### Finding the pressure that gives LiZn4Bi2P (P4/mmm) a target lattice parameter a

I searched for the pressure at which the lattice parameter a of LiZn4Bi2P (P4/mmm) comes to 4.25 Å, with a tolerance of 0.01 Å, running PET-MAD-S 1.6 in UPET 0.3.1. My runs are limited to 0, 1.5, 3 and 4.5 GPa, with nothing in between.

At 4.5 GPa the first calculation gives 4.11 Å.

At this point the value is too low. Since pressure usually shortens the lattice parameters, I moved to 3 GPa, which gave 4.18 Å.

Fitting a straight line to the last two points puts the target near 1.5 GPa, so I ran the closest available setting, 1.5 GPa, and got 4.25 Å.

Since this is within the tolerance, I ended the search here.